The task is to find the biaxial strain in the (001) plane at which MnPtTe2 (Imm2) has a volume per atom of 22.941 Å³. A result within 0.030 Å³ counts. We use PET-OMat-S in UPET 0.3.1. The available settings are 0, +1.2, +2.4 and +3.6 %. No values in between can be computed here.

First try: 0 %. This gives 22.310 Å³.

Physics tells us that stretching a crystal usually gives it more volume. The value is too low, so we step to +1.2 %. The result is 22.531 Å³.

Fit a straight line to the last two points. The target falls at roughly +3.4 %. So we run at +3.6 %, the nearest setting. We get 22.936 Å³.

This is close enough to the target of 22.941 Å³. We stop here.